So for HfTa3O8 (Pmmm), we're looking for the strain along [010] under uniaxial stress where the mean nearest-neighbour distance comes out at 2.0098 Å, within 0.0020 Å. The runs are PET-MAD-S 1.6, done in UPET. The choices are -4.5, -3, -1.5 and 0 %. Those are the only settings we can run.

First run: -4.5 %. Result: 1.9977 Å. So far the value is too low. We know that stretching a crystal usually moves its atoms apart. So the next setting is -3 %. It gives 2.0055 Å. Put a straight line through those two points. The target sits at roughly -2.2 %. We run -1.5 %, the nearest setting, and get 2.0139 Å. Look at -3 % and -1.5 %. They are next to each other, and 2.0098 Å lies between their results. But neither is within the tolerance. -1.5 % is closer, with 2.0139 Å. If we join the two results with a straight line, we reach 2.0098 Å at roughly -2.2 %.